Among 8 crystals with the wurtzite structure, a crystal with a shear modulus of 8 GPa within 2 GPa is sought. The candidates are calculated one after another with CHGNet 0.3.0 in the chgnet package.

Values of the volume per atom are available from earlier calculations for all candidates and are collected in the table below.

<table>
<tr><th>candidate</th><th>volume per atom (Å³)</th></tr>
<tr><td>ZnS</td><td>20.282</td></tr>
<tr><td>MgS</td><td>23.142</td></tr>
<tr><td>GaP</td><td>20.821</td></tr>
<tr><td>GaAs</td><td>23.967</td></tr>
<tr><td>BP</td><td>11.692</td></tr>
<tr><td>AlN</td><td>10.625</td></tr>
<tr><td>WN</td><td>11.890</td></tr>
<tr><td>GaN</td><td>11.674</td></tr>
</table>

For crystals with the wurtzite structure, it is known from earlier results that the shear modulus is mostly lower where the volume per atom is larger. This relation served as a guide in the search. The search is begun with WN, giving 38 GPa. To lower the result, a crystal with a larger volume per atom is selected: GaP (20.821 Å³). Its calculation yields 16 GPa. A linear estimate from the two most recent results suggests a volume per atom of roughly 24.069 Å³. The closest candidate left is GaAs, at 23.967 Å³, which yields 5 GPa. A straight-line estimate through the latest two results gives a volume per atom of about 23.109 Å³. Of the candidates not yet calculated, MgS lies nearest, at 23.142 Å³, and yields 14 GPa. After four runs, the search was concluded without a match. A volume per atom between 23.142 Å³ and 23.967 Å³ is indicated for the sought crystal by the guiding rule and the data collected, but no untried candidate lies within that range. The nearest result was that of GaAs, 5 GPa.